### Finding the biaxial strain in the (0001) plane that gives WS2 (P6_3/mmc) the mean nearest-neighbour distance we want

We now use tblite and GFN1-xTB to find out at what biaxial strain in the (0001) plane the mean nearest-neighbour distance of WS2 (P6_3/mmc) comes to 2.4238 Å, allowing a tolerance of 0.0005 Å. You cannot pick any setting you like, though. A run can be carried out at -0.5, 0, +0.5 and +1 % only.

Starting at 0 %, we obtain 2.4170 Å. With the value currently too low, we can use the fact that stretching a crystal usually moves its atoms apart. This points us to +1 %, which gives 2.4237 Å. We have found it: +1 % gives 2.4237 Å, close enough to 2.4238 Å.